### Finding a crystal with a given maximum gap near the Fermi level among point defects in crystals that contain tellurium

Let us find, among 14 point defects in crystals that contain tellurium, one whose maximum gap near the Fermi level is 0.68 eV within 0.03 eV. We calculate the candidates one by one with PBEsol in GPAW.

Earlier calculations give the change in volume per atom for each candidate, as listed here.

| candidate | crystal structure | defect | change in volume (%) |
|---|---|---|---|
| GeTe | R3m | Sb-doped, +1% biaxial strain in the (0001) plane, cell of 32 atoms | −1.173 |
| MgCd4Te2Se3 | Cm | Ga-doped, cell of 30 atoms | −0.184 |
| Ge2SnTe2Se | P3m1 | I-doped, cell of 24 atoms | 0.910 |
| Li2Te | antifluorite | 6.25% As | −1.350 |
| GaCuTe2 | I-42d | Se-doped, cell of 32 atoms | −1.225 |
| Na6MnTe4 | P6_3mc | 6.25% Sb | −0.552 |
| Zn2CdTeS2 | P3m1 | Sb-doped, cell of 36 atoms | 1.255 |
| ZnCdTeSe | R3m | Ag-doped, cell of 28 atoms | 0.528 |
| Rb2TeSe4 | C2/m | 25% Nb | 3.493 |
| ZnTe | P6_422 | 8.33% Bi | 0.535 |
| Li2Cu2TeSe | P4mm | As-doped, cell of 24 atoms | −2.587 |
| Ge6TeSe2S3 | P3m1 | 5.56% Al | −0.230 |
| Ga7Te10 | R32 | Sb-doped, cell of 34 atoms | −0.375 |
| MgCdTe2 | R3m | 25% V, +0.75% biaxial strain in the (0001) plane | −1.177 |

To choose the next candidate, we use a trend from earlier results for point defects in crystals that contain tellurium: where the change in volume per atom is larger, the maximum gap near the Fermi level is mostly smaller.

Our first calculation is for Se-doped GaCuTe2, and it gives a maximum gap near the Fermi level of 0.31 eV. Being below the target, the result points to a smaller change in volume per atom. For As-doped Li2Cu2TeSe (change in volume per atom −2.587 %), the calculation gave 0.69 eV. So this crystal is the one we were looking for.